**Search for a chosen density among crystals of space group P-3m1**

A density of 3.7 g/cm³, within 0.3 g/cm³, is sought among 14 crystals of space group P-3m1. Candidates are calculated one after another with PBEsol in VASP.

For all candidates, the mean atomic mass is known in advance. The values are as follows.

| candidate | mean atomic mass (u) |
|---|---|
| NiPdBi2 | 145.77 |
| Ba2TiMoS6 | 61.08 |
| Hg3Se2S | 131.96 |
| La2Se3 | 102.95 |
| AgSn | 113.29 |
| TiVCrN3 | 32.14 |
| HfTa2N3 | 97.07 |
| TiAl2Pt3 | 114.51 |
| BaAg2Se2 | 102.20 |
| Na2ScInO4 | 33.72 |
| SrHfBr2 | 106.48 |
| W2MoS9 | 62.68 |
| SrCd2Bi2 | 146.08 |
| BaGa2H2 | 55.76 |

For crystals of space group P-3m1, earlier results link a higher mean atomic mass with a higher density in most cases. The choice of the next candidate followed this rule.

The first calculation, for SrCd2Bi2, gives 7.7 g/cm³.

This lies above the target. A lower mean atomic mass is needed. BaAg2Se2 has 102.20 u and gives 6.6 g/cm³.

The result is above the target. So the next candidate has a lower mean atomic mass: W2MoS9, at 62.68 u. It gives 4.2 g/cm³.

A straight line through the last two results puts the target at a mean atomic mass of about 54.45 u. Of the remaining candidates, BaGa2H2 comes nearest, with 55.76 u. It gives 5.6 g/cm³.

The result for BaGa2H2 goes against the rule of thumb. It lies further from the target. Factors other than the mean atomic mass matter as well. The search goes on. Since the result is too high, the next candidate has a lower mean atomic mass. It is Na2ScInO4, whose mean atomic mass is 33.72 u. The calculation gives 3.8 g/cm³.

This crystal is therefore the one sought.